Search over share of Sb replaced by As for AlIn2BSb4 (Pmm2). Target mean nearest-neighbour distance: 2.356 Å within 0.006 Å. Each run is a PBEsol calculation in SIESTA 5.4.2. The choice is limited to 0, 12.5, 62.5, 87.5 and 100 %. Runs at other settings are not possible.

At 62.5 %, the first calculation gives 2.389 Å. Above target. With one point the trend is unknown, so 12.5 % is tried next. Result: 2.486 Å. By a straight line through the last two results, the target lies near 80 %. 87.5 % is the closest setting available. It yields 2.357 Å. This lies within the tolerance. The search ends.